# How the density of Sr2ScNbO6 (I4/m) responds to strain along [100] under uniaxial stress

The aim is to find the strain along [100] under uniaxial stress at which the density of Sr2ScNbO6 (I4/m) reaches 5.12 g/cm³, within 0.01 g/cm³. Calculations with r2SCAN in VASP 6.6.1 answer this. Runs were possible only at the settings -1.5, 0, +1.5 and +3 %.

At −1.5 %, the calculation yields 5.21 g/cm³. The result so far is too high. It is known that stretching a crystal usually lowers its density. The next run therefore uses 0 %. It gives 5.16 g/cm³. A linear estimate from the last two points puts the target near +1.2 %. We run at +1.5 %, the closest setting available. The result is 5.12 g/cm³. The tolerance is met, and the search stops after three runs.

The following table repeats each run from the text above in sequence.

```
strain (%)  density (g/cm³)
−1.5                   5.21
0                      5.16
1.5                    5.12
```